Which strain along [111] under uniaxial stress gives Zr3Cu (Cu3Au type) the wanted volume per atom

Calculations with revPBE in SIESTA 5.4.2 serve to determine the strain along [111] under uniaxial stress at which Zr3Cu (Cu3Au type) reaches a volume per atom of 20.41 Å³, within 0.01 Å³. Calculations can be carried out only at the following settings: -1.5, -1, -0.5 and 0 %.

At 0 %, the first run gives 20.47 Å³. So far the result is too high, and stretching a crystal usually gives it more volume. This points to -0.5 % as the next setting, which yields 20.44 Å³.

Drawing a straight line through the last two results points to about -1.00 %. At -1 %, the nearest setting available, the result is 20.41 Å³. That result lies within the tolerance, so the search stops here after three runs.